Looking through crystals of three elements for the target mean nearest-neighbour distance

Goal: find which of 9 crystals of three elements has a mean nearest-neighbour distance of 2.66 Å, within 0.03 Å. We calculate the mean nearest-neighbour distance one candidate at a time with LDA in CP2K. For guidance we list the known mean atomic mass of each candidate:

| candidate | mean atomic mass (u) |
|---|---|
| CdAs2O6 (P-31m) | 39.81 |
| Al2Ga3N5 (R3m) | 33.32 |
| Mo2AsP (Pmc2_1) | 74.45 |
| MgSiN2 (P3m1) | 20.10 |
| Zn6As3P (R-3m) | 64.80 |
| Ga2GeTe4 (R3m) | 103.21 |
| ZnSnTe2 (P-4m2) | 109.82 |
| Cr3AlB4 (Pmmm) | 28.28 |
| In2Ni3Cu3 (Pmm2) | 74.54 |

Earlier results for crystals of three elements show that those with a higher mean atomic mass mostly have a larger mean nearest-neighbour distance. This guides the choice of candidates. We start with Cr3AlB4 and get 1.93 Å. That is too low, so we move to a crystal with a higher mean atomic mass: In2Ni3Cu3, at 74.54 u. It gives 2.51 Å. Below target, so a higher mean atomic mass is next: Ga2GeTe4 (103.21 u) gives 2.76 Å. The search ends with no match after three runs. Judging by the results and the guiding rule, the wanted mean atomic mass lies between 74.54 u and 103.21 u, but the untried candidates offer nothing there. The best result remains 2.76 Å for Ga2GeTe4.